# Finding the biaxial strain in the (001) plane that gives SrGa2As2 (P2_1/c) a wanted mean nearest-neighbour distance

Using MACE-MPA-0 in MACE 0.3.16, we calculate the mean nearest-neighbour distance of SrGa2As2 (P2_1/c) at several values of the biaxial strain in the (001) plane until it reaches 2.6252 Å, within 0.0010 Å. Calculations are available only at -3, -2, -1 and 0 %, so the answer has to be chosen from among these settings.

We begin at 0 % and obtain 2.6334 Å. The result up to now is too high. It is known that stretching a crystal usually moves its atoms apart, so the setting should be changed in that sense, and we therefore try -1 %, obtaining 2.6274 Å. This moved towards the target but fell short, so we go further, to -2 %, and obtain 2.6223 Å. Although 2.6252 Å falls between the results for the neighbouring settings -2 % and -1 %, neither of them comes within the tolerance, so the search ends without a match. Of the two, -1 % comes closest with 2.6274 Å, and interpolating linearly between them puts the target near -1.4 %.